Search of crystals that contain iodine for a target bulk modulus

Objective: identify which of 12 crystals that contain iodine has a bulk modulus of 34.6 GPa, within 1.0 GPa. The bulk modulus is calculated with PBEsol in VASP, one candidate at a time.

Known formation energies of the candidates, from earlier calculations, are as follows.

\begin{tabular}{lr}
\hline
candidate & formation energy (eV/atom) \\
\hline
Rb4IBr3 (Pm-3m) & -1.7909 \\
Cu2HgI4 (P-42m) & -0.3846 \\
AgI (wurtzite) & -0.3540 \\
Ca6As2PI3 (C2/m) & -1.5016 \\
Cu3AgI4 (P-43m) & -0.2942 \\
Rb2IBr (P4/mmm) & -1.7340 \\
NaSr2SiI (P4mm) & -0.5799 \\
BaNa2IN (P4/mmm) & -0.6188 \\
FePI (Pmn2\_1) & -0.1793 \\
RbAg3IBrCl2 (P4/mmm) & -0.6016 \\
CsPbI2Br (P4/mmm) & -1.2338 \\
Li6I3N (P-3m1) & -0.9668 \\
\hline
\end{tabular}

The choice of candidate follows a trend seen in earlier results for crystals that contain iodine. There, a higher formation energy mostly comes with a higher bulk modulus. Candidate 1: FePI. Result: 104.5 GPa. To bring the value down, a crystal with a lower formation energy is taken: Rb4IBr3, at −1.7909 eV/atom. Its result is 13.0 GPa. Joining the last two results by a straight line gives a formation energy of roughly −1.4105 eV/atom for the target. The closest candidate left is Ca6As2PI3, with −1.5016 eV/atom. It gives 34.8 GPa. This crystal satisfies the requirement, so no further candidates are checked. Total: three runs.